At which pressure does the volume per atom of LiMg (CsCl type) reach 18.32 Å³, within 0.20 Å³? Calculations with PET-OMAD-S in UPET 0.3.1 answer this. The data set covers 0, 1.5, 3 and 6 GPa and no other settings.

The first run, at 0 GPa, gives 19.80 Å³. Because pressure lowers the volume per atom, a value that is too high calls for a move to 1.5 GPa. The run with 1.5 GPa gives 18.76 Å³.

Moving further in the same direction, we run at 6 GPa. This gives 16.64 Å³. A linear estimate from the last two runs gives about 2.4 GPa. We run at the nearest setting, 3 GPa, and get 17.93 Å³. There is no setting within the tolerance. The target, 18.32 Å³, lies between the results for 1.5 GPa and 3 GPa. No other setting falls between these two. Of the two, 3 GPa is closer, with 17.93 Å³. A linear estimate for the target is about 2.3 GPa.